## Finding the pressure that gives Ga3AlAs4 (P-43m) a chosen band gap

Here we search for the pressure that gives Ga3AlAs4 (P-43m) a band gap of 1.15 eV, to within 0.02 eV. The calculations are done with PBEsol, using FLEUR. The atomic positions and cell shapes come from an earlier relaxation with r2SCAN. It helps to know from the start that runs are possible only at 0, 2, 4 and 6 GPa and at no setting in between.

Our first calculation is at 0 GPa, and the result is 0.73 eV. A value that is too low at an extreme setting narrows the search a good deal: only the settings on one side are left. Following this, we move on to 4 GPa. The calculation gives 1.07 eV. We are closer now, though not yet there. Continuing the same way to 6 GPa gives 1.19 eV. The search ends without a matching setting. The target of 1.15 eV lies between the results for 4 GPa and 6 GPa, which are neighbouring settings, but neither result is within the tolerance. The closer of the two is 6 GPa, with 1.19 eV. A straight line between the two results would reach the target at about 5.3 GPa.

Here is a summary of each run in this example, in the same order as they were carried out.

\begin{tabular}{lr}
\hline
pressure (GPa) & band gap (eV) \\
\hline
0 & 0.73 \\
4 & 1.07 \\
6 & 1.19 \\
\hline
\end{tabular}